Among 9 crystals that contain molybdenum, we looked for one with a Fermi velocity of 6.005 ×10⁵ m/s, allowing 0.100 ×10⁵ m/s, and evaluated the candidates one by one with PBE+rVV10L in VASP. All structures were relaxed with PBE before these calculations. The candidates and their known mean atomic mass are as follows.

```
candidate     structure  mean atomic mass (u)
MoN           NiAs type                    55
TaMo               Cmmm                   138
WMo                Cmmm                   140
TiMo               Cmmm                    72
MoN             WC type                    55
NiMoSi     half-Heusler                    61
WMo              P2_1/m                   140
TaMoN2            P-3m1                    76
WMo                R-3m                   140
```

The choice is guided by earlier results for crystals that contain molybdenum, in which a higher mean atomic mass mostly came with a higher Fermi velocity. We started with TaMo, which gives 6.438 ×10⁵ m/s. Too high, so a lower mean atomic mass was needed next. TaMoN2, with a mean atomic mass of 76 u, yields 6.029 ×10⁵ m/s. The target, 6.005 ×10⁵ m/s, is thus matched within the tolerance, and the search ends with this crystal after two runs.